Search over biaxial strain in the (0001) plane for a chosen band gap in Al2O3 (R-3c)

Runs with LDA in GPAW are used to find the biaxial strain in the (0001) plane at which Al2O3 (R-3c) has a band gap of 5.8 eV, to within 0.1 eV. All crystal structures were relaxed beforehand with PBEsol. Calculations are available only at the following settings: 0, +0.75, +1.5 and +2.25 %.

The first run, at +2.25 %, gives 5.3 eV. The first run was made at a setting at one end of the range, and its value was too low, so only settings on one side remain. The next run therefore uses +1.5 %, which gives 5.5 eV. The change was in the right direction but too small. Going on to +0.75 % gives 5.8 eV. The result agrees with the target of 5.8 eV within the tolerance, so the search stops here.

The complete record of these runs follows, arranged in the order in which they were performed.

\begin{tabular}{lr}
\hline
strain (\%) & band gap (eV) \\
\hline
2.25 & 5.3 \\
1.5 & 5.5 \\
0.75 & 5.8 \\
\hline
\end{tabular}